Searching point defects in crystals that contain copper for a target change in volume per atom

Among 10 point defects in crystals that contain copper, we search for a change in volume per atom of 3.115 %, with a tolerance of 0.200 %. The change in volume per atom is calculated for one candidate after another, with HSEsol in the unnamed plane-wave code.

The following table gives the distance to the site's neighbours of every candidate, taken from earlier calculations.

| candidate | crystal structure | defect | mean distance to neighbours (Å) |
|---|---|---|---|
| Cu3AsSe4 | I-42m | 16.7% Cd | 2.63 |
| InCuSe2 | I-42d | W-doped, cell of 40 atoms | 2.43 |
| InCuTe2 | I-42d | Ag-doped, cell of 32 atoms | 2.73 |
| GaCuO2 | Pna2_1 | 12.5% Al | 1.76 |
| Cu2GeS3 | Imm2 | Cd-doped, cell of 30 atoms | 2.49 |
| GaCuSe2 | I-42d | O-doped, cell of 40 atoms | 2.28 |
| CuBC4N4 | P-43m | Al-doped, cell of 40 atoms | 1.83 |
| Cu2AuPd6Sn3 | Pmmm | 25% Ga | 2.80 |
| Cu3Ge | P6_3/mmc | Ag-doped, cell of 24 atoms | 2.66 |
| Cu3Pd | Cu3Au type | 3.7% Au | 2.66 |

For point defects in crystals that contain copper, earlier results show that the distance to the site's neighbours and the change in volume per atom mostly rise together. So a larger distance to the site's neighbours points to a larger change in volume per atom. I chose candidates with this in mind. First we calculate Cu3AsSe4 with 16.7% Cd. It gives 5.440 %. This is too high. So we pick a crystal with a smaller distance to the site's neighbours: O-doped GaCuSe2, with 2.28 Å. It gives -1.815 %. A linear estimate from the last two results gives a distance to the site's neighbours of about 2.52 Å. Cd-doped Cu2GeS3 is the closest of the remaining candidates, with 2.49 Å. It gives 3.161 %. This result is within the tolerance, so the search is over. This is the crystal we wanted.